Exercise: finding a wanted density among crystals of space group P4/mmm

The task is to find, among 15 crystals of space group P4/mmm, a crystal with a density of 5.732 g/cm³, within 0.400 g/cm³. The density is computed for one candidate after another, using PET-OMat-S in UPET.

We already have the mean atomic mass for each crystal. It is shown in the table.

```
candidate	mean atomic mass (u)
RbKMg2F6	29
FeCo2SnC	61
MgZnSe2	62
Ti2RhRu	75
Y2InPdSn4	109
TiRu2W	108
CaSn2PbO6	58
Pb2TeSe	155
NaLaSn2S6	59
InNi2Au	107
VCoSi2	42
Cs2HgPbBr6	115
KScTi2O6	28
Al4CuIr5	113
Re5Mo3	152
```

Earlier results give us a guide for crystals of space group P4/mmm. The mean atomic mass and the density mostly rise together in them. So a higher mean atomic mass points to a higher density.

We start with Re5Mo3. The calculation gives 16.450 g/cm³.

Too high. Next comes VCoSi2, with a lower mean atomic mass of 42 u. It yields 5.829 g/cm³.

That is close enough to 5.732 g/cm³. This crystal is our answer.